Which biaxial strain in the (0001) plane gives HfPtSe4 (P-3m1) a volume per atom of 22.814 Å³? A deviation of up to 0.030 Å³ is accepted. The volume per atom is calculated with rev-vdW-DF2 in VASP. The choice of setting is limited to -2.25, -1.5, -0.75 and 0 %.

A first calculation at 0 % gives 23.203 Å³.

The result is too high, and stretching a crystal usually gives it more volume. So -1.5 % is the next setting. It yields 22.830 Å³. This is within the tolerance. The search ends.